## Finding the strain along [0001] under uniaxial stress that gives WN (WC type) a chosen density

In this part I wanted to find out at which strain along [0001] under uniaxial stress the density of WN (WC type) reaches 15.571 g/cm³, within 0.010 g/cm³. To answer this I ran calculations with r2SCAN-L in VASP. Runs were possible only at 0, +1.5, +3 and +4.5 %, so I had to choose from these values.

I started at 0 % and got 15.865 g/cm³. The value so far was too high. Since stretching a crystal usually lowers its density, I moved to +1.5 %, which gave 15.784 g/cm³.

I drew a straight line through my last two results, which crosses the target near +5.4 %. The nearest setting available was +4.5 %, giving 15.575 g/cm³. Since this lies within the tolerance, I took it as the final result and stopped.